The question was which of 12 crystals of space group P3m1 came to a minimum direct gap of 3.65 eV, within 0.10 eV. Candidates were calculated one after the other with GLLB-SC in GPAW 26.7.0. The crystal structures had been relaxed with PBEsol before these calculations.

The mean atomic mass of each candidate was already known:

| candidate | mean atomic mass (u) |
|---|---|
| GaIn2P3 | 65.38 |
| Mg2Cd4Te3S3 | 81.44 |
| ZnCd2Te3 | 112.17 |
| MgZn2S3 | 41.87 |
| AlGa2N3 | 34.74 |
| BaTlSiH | 92.70 |
| In2AsP | 83.88 |
| MgCdTe2 | 97.98 |
| CaAlSiH | 24.04 |
| Mg3Te2S | 60.03 |
| YScO3 | 36.37 |
| ScAlInN3 | 38.13 |

The next candidate was chosen using earlier results for crystals of space group P3m1, in which a higher mean atomic mass mostly came with a smaller minimum direct gap.

The first crystal calculated was AlGa2N3, with a result of 3.84 eV.

To bring the value down toward the target, a higher mean atomic mass was tried: ScAlInN3, at 38.13 u, which gave 3.96 eV.

The result for ScAlInN3 moved away from the target, against the rule of thumb, so the mean atomic mass was not all that counted. The search went on. Result too high. Moved to a higher mean atomic mass with MgZn2S3 (41.87 u): 4.07 eV.

MgZn2S3 went the wrong way, against the rule of thumb. The mean atomic mass evidently did not decide the result alone. Continued. To bring the value down toward the target, a higher mean atomic mass was tried: Mg3Te2S, at 60.03 u, which gave 3.65 eV.

The value fell within the tolerance, so the search ended with this crystal.